### Search over biaxial strain in the (001) plane for a target mean nearest-neighbour distance in VWO5 (Pmm2)

We want to know the biaxial strain in the (001) plane at which VWO5 (Pmm2) has a mean nearest-neighbour distance of 1.8303 Å, to within 0.0010 Å. The runs below were done with PBE in VASP 6.6.1. Keep in mind that runs exist for 0, +1.5, +3 and +4.5 % only.

The first run, at +3 %, gives 1.8511 Å. We know that stretching a crystal usually moves its atoms apart. With the value too high, the next run uses +1.5 % and gives 1.8429 Å. Drawing a straight line through the last two results, we expect the target at about -0.8 %. The run at 0 %, the nearest setting we can use, gives 1.8297 Å. The result lies within the tolerance, and no further runs are needed.